Which of 11 crystals of 5 elements has a mean nearest-neighbour distance of 2.223 Å, within 0.030 Å? To find out, we calculate the mean nearest-neighbour distance with PBEsol in Quantum ESPRESSO for one candidate after another.

Each candidate's mean atomic mass is known in advance and appears in the table below.

| candidate | structure | mean atomic mass (u) |
|---|---|---|
| Zn3SiGe2C3S3 | P31m | 41.81 |
| ZnCu2GeTe2Se2 | P1 | 84.78 |
| Hf4Si4P2ICl | I4mm | 87.55 |
| Sc6Al3Ga2BN12 | P31m | 27.88 |
| ZrTi2TaSi6Ge2 | C2 | 56.81 |
| BaMgAg2P2O8 | P-3m1 | 40.52 |
| LaY3Ta2Nb2O16 | C2 | 50.39 |
| Ca12BiSb3P2O3 | Fmm2 | 55.48 |
| Mg3ZnSiSnO8 | R3m | 29.51 |
| Ba2Sr2ZrHf3O12 | P4mm | 63.43 |
| Ba3Al3SiGe2H3 | R3 | 55.78 |

The choice is guided by what earlier results show for crystals of 5 elements: where the mean atomic mass is higher, the mean nearest-neighbour distance is mostly larger as well.

1. For the first candidate, LaY3Ta2Nb2O16, the mean nearest-neighbour distance comes out as 1.958 Å.
2. Too low. Moving to a higher mean atomic mass, the search takes Ba2Sr2ZrHf3O12, at 63.43 u, which returns 2.230 Å.

This crystal meets the target of 2.223 Å, and the search stops after two runs.